### Screening crystals of space group P-3m1 that contain chlorine by volume per atom

Which of 10 crystals of space group P-3m1 that contain chlorine has a volume per atom of 29.501 Å³, within 0.200 Å³? To answer this, we calculated the volume per atom of the candidates one at a time, with PBE in GPAW.

For each candidate we already had the mean atomic mass, as shown in the following table.

| candidate | mean atomic mass (u) |
|---|---|
| LiInTl2Cl6 | 74.3 |
| InTl2AuCl6 | 93.3 |
| Na3ICl2 | 44.5 |
| InTl2CuCl6 | 80.0 |
| Ca2NCl | 32.4 |
| K3BrCl2 | 44.7 |
| InTl2AgCl6 | 84.4 |
| Cs4TaBiCl12 | 74.8 |
| RbAgCl2 | 66.1 |
| Cs2GaAgCl6 | 65.6 |

Within crystals of space group P-3m1 that contain chlorine, earlier results show the mean atomic mass and the volume per atom rising together for the most part, with a higher mean atomic mass mostly meaning a larger volume per atom, and this informed the order of the search.

1. The first candidate was Cs2GaAgCl6, whose volume per atom came out as 31.752 Å³.
2. With the value above the target, we moved to K3BrCl2, whose mean atomic mass of 44.7 u is lower, and found 29.574 Å³.

The search therefore stopped with this crystal as the one being looked for.